Crystals of the CsCl type with a desired formation energy

The target is a formation energy of 1.1706 eV/atom within 0.0700 eV/atom. Candidates are 10 crystals of the CsCl type, calculated successively with RPBE in GPAW. For guidance, the mean atomic mass of each candidate is listed:

<table>
<tr><th>candidate</th><th>mean atomic mass (u)</th></tr>
<tr><td>HfRu</td><td>140</td></tr>
<tr><td>AlRu</td><td>64</td></tr>
<tr><td>IrMo</td><td>144</td></tr>
<tr><td>AgMo</td><td>102</td></tr>
<tr><td>ZrRu</td><td>96</td></tr>
<tr><td>CuIr</td><td>128</td></tr>
<tr><td>AgW</td><td>146</td></tr>
<tr><td>NbRu</td><td>97</td></tr>
<tr><td>TaRu</td><td>141</td></tr>
<tr><td>AgRe</td><td>147</td></tr>
</table>

Earlier results for crystals of the CsCl type show that a higher mean atomic mass mostly goes with a higher formation energy, which guides the choice.

AgMo is tried first, with a formation energy of 0.9687 eV/atom. The value is too low. CuIr, with a higher mean atomic mass (128 u), gives 0.3301 eV/atom. The result of CuIr moved away from the target, against the rule of thumb, so the mean atomic mass is not all that counts. The search continues. To raise the result, the next candidate has a higher mean atomic mass: AgRe at 147 u, yielding 1.2442 eV/atom. This is too high, so a crystal with a lower mean atomic mass follows: AgW (146 u), giving 1.2041 eV/atom. This crystal is the one sought, and the search ends.